The question for ZnS (zinc blende) is which share of Zn replaced by Hg gives a maximum zone-centre vibration frequency of 315 cm⁻¹ within 3 cm⁻¹. Runs with PBEsol in VASP settle it. Runs are possible only at 0, 25, 50, 75 and 100 %, so the answer is limited to these settings.

We start at 0 % and obtain 323 cm⁻¹.

Run one was made at the edge of the available settings. Its value was too high, which leaves settings on one side only. Setting 25 % comes next and gives 315 cm⁻¹. The result is close enough to 315 cm⁻¹, and no further runs are needed.